We search among 10 crystals of space group I-4m2 that contain nickel for one with a maximum atomic spin moment of 2.49 μB within 0.08 μB, computing one candidate after the other with PBE in GPAW 26.7.0. A relaxation with PBEsol provides the crystal structures used here. From earlier calculations we already know the density of states near the Fermi level of every candidate. The table collects these values.

```
candidate  DOS within 0.2 eV of the Fermi level (states/eV per atom)
CoNiPt2                                                        1.154
ZrCoNiSi2                                                      0.680
CaCoNiBi2                                                      0.857
CaCoNiAs2                                                      0.737
CaCoNiP2                                                       0.694
AlCoNiCu                                                       1.197
MnFeNi2                                                        0.926
Fe2CoNi                                                        0.850
CaCoNiSb2                                                      0.790
AlCoNiRh                                                       0.998
```

Earlier results on crystals of space group I-4m2 that contain nickel guide the search. In that group, crystals whose density of states near the Fermi level is higher mostly have a larger maximum atomic spin moment. A first calculation for MnFeNi2 yields 2.95 μB. The value lies above the target, so the next candidate has a lower density of states near the Fermi level: Fe2CoNi at 0.850 states/eV per atom, giving 2.54 μB. That matches the target 2.49 μB within the tolerance, and the search stops at this crystal after two runs.